The question for MgZn2O3 (P6_3mc) is which pressure gives a lattice parameter a of 3.237 Å within 0.003 Å. Runs with r2SCAN in VASP 6.6.1 settle it. We can run the calculation at 0, 3, 6 and 12 GPa, but not at any other setting.

We start at 0 GPa and obtain 3.253 Å. The value so far is too high. Since pressure usually shortens the lattice parameters, the next run moves to 6 GPa. It gives 3.219 Å.

A linear estimate from the last two runs puts the target near 2.8 GPa. We run at 3 GPa, the closest available setting, and obtain 3.236 Å. This is within the tolerance, so the search stops here.